For Cd2SiSnO6 (R3), we look for the biaxial strain in the (10-10) plane giving a band gap of 1.61 eV, accepting results within 0.01 eV. The calculations use PBEsol in GPAW. Runs are possible at -3.6, -2.4, -1.2 and 0 % and at no other setting.

A first calculation at −1.2 % returns 1.67 eV.

The value is above the target. With only one point, the direction is not yet known, so the next run is at −3.6 %, giving 1.72 eV.

The last step went the wrong way, so the next run is at 0 %, on the other side. It gives 1.61 eV.

This lies within the tolerance, so the search ends.

The following table records each of the runs in turn, from first to last.

| strain (%) | band gap (eV) |
|---|---|
| −1.2 | 1.67 |
| −3.6 | 1.72 |
| 0 | 1.61 |